At which biaxial strain in the (001) plane does Ti2N (rutile) reach a strain normal to the plane of −0.5 %, within 0.1 %? Runs with GFN1-xTB in tblite answer this. Runs are possible only at -1, -0.5, +0.5 and +1 %.

Run 1: −1 %, result 1.0 %. As a crystal that is stretched in a plane usually gets thinner across it, a value that is too high calls for a step toward −0.5 %. That run gives 0.5 %. A straight line through the last two runs reaches the target near +0.50 %. Nearest available setting +0.5 % gives −0.5 %. This is within tolerance of the target, so the search ends.